Using VASP with LAK, the workflow calculates the minimum direct gap of 12 crystals that contain gallium one by one until it finds a value of 2.8 eV, within 0.1 eV. Before these calculations, the crystal structures had been relaxed with a different method, PBE. The table below gives the mean atomic mass of each candidate, which is available before the search begins.

```
candidate           mean atomic mass (u)
Ga3InO6 (Cm)                          42
GaAlN2 (I4_1/amd)                     31
AlGa2InO6 (Cm)                        38
Sc2GaInO6 (P-3m1)                     37
AlGaIn2As4 (Pm)                       78
Ga2InN3 (I4/mmm)                      49
Cs2GaTlCl3F3 (R3m)                    70
Ga3In4BN8 (Pm)                        49
GaIn3N4 (Pm)                          59
AlGaIn2As4 (Cm)                       78
Ga2O3 (Ia-3)                          37
Al3Ga2BN6 (P3m1)                      26
```

Among crystals that contain gallium, earlier results show that those with a higher mean atomic mass mostly have a smaller minimum direct gap. This guides the choice of the next candidate.

Beginning with Ga3InO6, the workflow obtains a minimum direct gap of 2.2 eV. This is too low, so the next candidate should have a lower mean atomic mass. The choice is GaAlN2, whose mean atomic mass is 31 u, and it gives 3.0 eV. This is too high, so the next candidate should have a higher mean atomic mass. The choice is Sc2GaInO6, whose mean atomic mass is 37 u, and it gives 2.7 eV. This crystal satisfies the target within the tolerance, which ends the search after three runs.